The task is to find a crystal with a work function of 4.04 eV, within 0.10 eV. There are 17 films with (010) faces that contain nitrogen to choose from. We calculate them one by one with PBE in Quantum ESPRESSO. Below is the mean nearest-neighbour distance of each candidate, as found in earlier calculations.

| candidate | crystal structure | film | mean nearest-neighbour distance (Å) |
|---|---|---|---|
| ZrTi3N4(010) | C2/m | 7.7 Å | 2.0364 |
| HfTi2CN2(010) | Immm | 4.4 Å | 2.1199 |
| ZrTi5N6(010) | C2/m | 13.7 Å | 2.0739 |
| Zr2HfCN2(010) | Imm2 | 6.9 Å | 2.2447 |
| Ti3MoN2(010) | Imm2 | 8.4 Å | 2.0237 |
| VBiN2F2(010) | Cmmm | 11.3 Å | 2.0000 |
| Ca2WN2(010) | C2/m | 7.8 Å | 2.1169 |
| Hf2Ti2CN(010) | Cmmm | 11.4 Å | 2.1541 |
| WMo3N2(010) | Imm2 | 8.5 Å | 2.0812 |
| Zr2TiNbN4(010) | C2/m | 6.3 Å | 2.0680 |
| ZrHfTiN3(010) | Imm2 | 6.7 Å | 2.1627 |
| ZrHf4C2N3(010) | Imm2 | 6.9 Å | 2.2317 |
| Zr3CN2(010) | Immm | 4.6 Å | 2.2237 |
| Ti6CN5(010) | C2/m | 9.0 Å | 2.0583 |
| InAlN2(010) | Pmn2_1 | 11.8 Å | 1.9619 |
| TiVWN3(010) | Amm2 | 4.3 Å | 2.0176 |
| Hf4CN(010) | Cmmm | 3.8 Å | 2.2213 |

For films with (010) faces that contain nitrogen, earlier results link mean nearest-neighbour distance and work function. Where the mean nearest-neighbour distance is larger, the work function is mostly smaller. This helps us pick candidates.

1. The first candidate is InAlN2(010). Its work function comes out as 4.99 eV.
2. This lies above the target. So we move to a larger mean nearest-neighbour distance. ZrTi5N6(010) has 2.0739 Å and gives 3.18 eV.
3. The straight line through the last two results reaches the target at a mean nearest-neighbour distance of about 2.0207 Å, and Ti3MoN2(010) (2.0237 Å) is closest among those left. It gives 3.57 eV.
4. This is too low. So we pick a crystal with a smaller mean nearest-neighbour distance: VBiN2F2(010), with 2.0000 Å. It gives 4.94 eV.
5. Linear estimate puts the mean nearest-neighbour distance at about 2.0156 Å, so TiVWN3(010) (2.0176 Å) is next. It gives 4.08 eV.

We have found a match. TiVWN3(010) gives 4.08 eV.